We sought, among 14 crystals that contain aluminium, a crystal with a band gap of 2.5 eV to within 0.1 eV. Candidates were calculated one after another with PBE0@PBE using GPAW 26.7.0. Structural relaxation had been carried out beforehand using PBEsol. Below, each candidate is listed together with its known mean atomic mass.

| candidate | structure | mean atomic mass (u) |
|---|---|---|
| AlInAs2 | P-4m2 | 72.91 |
| Al2GaInN4 | I-4 | 36.82 |
| Al3InP4 | Pm | 39.96 |
| Al2InN3 | P-3m1 | 35.13 |
| AlGaO3 | R-3c | 28.94 |
| Al2Ga3InN6 | Cm | 38.50 |
| MgAlGa3CdO8 | R3m | 35.78 |
| YAlO3 | cubic perovskite | 32.78 |
| Ba2SrAl3Si3H3 | R3 | 44.21 |
| AlGaB2P4 | P-42m | 30.28 |
| AlGaAsP | Fmm2 | 50.65 |
| Al2InN3 | P3m1 | 35.13 |
| AlBN2 | P3m1 | 16.45 |
| AlInP2 | R3m | 50.94 |

For crystals that contain aluminium, earlier results indicate that the band gap is mostly smaller where the mean atomic mass is higher. The search made use of this relation.

The calculation for Al2Ga3InN6, taken first, gives 3.7 eV.

With the value above the target, the search moved to AlGaAsP, a crystal with a higher mean atomic mass (50.65 u), which gives 2.5 eV.

With the tolerance met, this crystal is identified as the one sought.